# Matching a target mean nearest-neighbour distance within a set of crystals that contain fluorine

The target is a mean nearest-neighbour distance of 2.5879 Å ± 0.0300 Å. Among 14 crystals that contain fluorine, candidates are calculated one by one using PBE (GPAW). The candidates and their known mean atomic mass:

| candidate | mean atomic mass (u) |
|---|---|
| Rb2ClF (Pma2) | 56.3 |
| Cs2CdHgF6 (Fm-3m) | 69.3 |
| Cs2NaFeF6 (Fm-3m) | 45.9 |
| LuOF (R-3m) | 70.0 |
| Sr2ClF3 (R3m) | 44.6 |
| Cs2HgPbF6 (P4/mmm) | 78.8 |
| Na3ZrF8 (Cmcm) | 26.0 |
| RbVF3 (cubic perovskite) | 38.7 |
| CsPbF3 (Amm2) | 79.4 |
| Cu3NF3 (Pm-3m) | 37.4 |
| Mg3NF3 (Pm-3m) | 20.6 |
| Cs2IF (R-3m) | 102.9 |
| Sr3HfF10 (Pmmm) | 45.1 |
| YAgF4 (R-3m) | 45.5 |

Candidates are ordered using a trend found earlier for crystals that contain fluorine, in which a higher mean atomic mass mostly goes with a larger mean nearest-neighbour distance.

1. The search starts with LuOF: 2.2950 Å.
2. The last value lies below the target. Moving to a higher mean atomic mass, Cs2HgPbF6 (78.8 u) is calculated, and 2.5444 Å is obtained.
3. A straight line through the last two results places the target at a mean atomic mass of about 80.3 u. The closest remaining candidate is CsPbF3 (79.4 u), which gives 2.6018 Å.

As this result lies within tolerance of the target value, this crystal is the one sought.